Target: a lattice parameter a of 5.4580 Å (tolerance 0.0090 Å) for GeSnC14 (P-4m2), to be reached by adjusting the pressure. Method PET-OMAD-S, code UPET. The available settings are 0, 4, 8 and 16 GPa, and runs at any other setting are not possible.

A first calculation at 4 GPa yields 5.5090 Å. Value too high. The correction follows from the fact that pressure usually shortens the lattice parameters, so 8 GPa is run next and gives 5.4856 Å. From the last two runs, a linear estimate gives roughly 12.7 GPa. The closest setting that can be used is 16 GPa. It yields 5.4424 Å. The target, 5.4580 Å, lies between the results for 8 GPa and 16 GPa, which are adjacent settings. Both miss the tolerance. Closest: 16 GPa (5.4424 Å). A straight line between the two points gives about 13.1 GPa.

All runs from the text above, in order of execution, are collected in the table below.

\begin{tabular}{lr}
\hline
pressure (GPa) & a (Å) \\
\hline
4 & 5.5090 \\
8 & 5.4856 \\
16 & 5.4424 \\
\hline
\end{tabular}